### Candidates among crystals of the CsCl type that contain silicon with a prescribed Fermi velocity

A crystal with a Fermi velocity of 6.6 ×10⁵ m/s, to within 0.3 ×10⁵ m/s, is to be found among 11 crystals of the CsCl type that contain silicon. Each candidate is calculated in turn with PBE in VASP. Earlier calculations provide the mean nearest-neighbour distance of every candidate. The values are shown below.

```json
[
  {"candidate": "OsSi", "mean nearest-neighbour distance (Å)": 2.564},
  {"candidate": "NiSi", "mean nearest-neighbour distance (Å)": 2.456},
  {"candidate": "FeSi", "mean nearest-neighbour distance (Å)": 2.390},
  {"candidate": "InSi", "mean nearest-neighbour distance (Å)": 3.025},
  {"candidate": "SiPb", "mean nearest-neighbour distance (Å)": 3.151},
  {"candidate": "PtSi", "mean nearest-neighbour distance (Å)": 2.665},
  {"candidate": "PdSi", "mean nearest-neighbour distance (Å)": 2.653},
  {"candidate": "MoSi", "mean nearest-neighbour distance (Å)": 2.638},
  {"candidate": "MnSi", "mean nearest-neighbour distance (Å)": 2.421},
  {"candidate": "YSi", "mean nearest-neighbour distance (Å)": 3.062},
  {"candidate": "CrSi", "mean nearest-neighbour distance (Å)": 2.498}
]
```

A trend known from earlier results for crystals of the CsCl type that contain silicon was used: a larger mean nearest-neighbour distance mostly goes with a higher Fermi velocity.

The search begins with SiPb, which gives 11.9 ×10⁵ m/s.

With the result too high, PtSi is taken next, as its mean nearest-neighbour distance of 2.665 Å is smaller. It gives 9.2 ×10⁵ m/s.

A crystal with a smaller mean nearest-neighbour distance is required, as the last value is too high. NiSi, whose mean nearest-neighbour distance is 2.456 Å, yields 6.8 ×10⁵ m/s.

The target 6.6 ×10⁵ m/s is thereby met, so this crystal was taken as the one looked for.